# Target mean nearest-neighbour distance of Ti3Pt3Si2Ge (P-62m): determination of the biaxial strain in the (0001) plane

At which biaxial strain in the (0001) plane does the mean nearest-neighbour distance of Ti3Pt3Si2Ge (P-62m) reach 2.524 Å, within 0.002 Å? Calculations with PBEsol in GPAW answer this. Settings other than -1, 0, +1 and +2 % are not available.

A first run at -1 % yields 2.481 Å.

Because stretching a crystal usually moves its atoms apart, a value that is too low calls for a move to 0 %. That setting gives 2.497 Å.

By a straight line through the last two results, the target lies at about +1.7 %. Run at the nearest setting, +2 %: 2.524 Å.

The target 2.524 Å is met within the tolerance, which ends the search after three runs.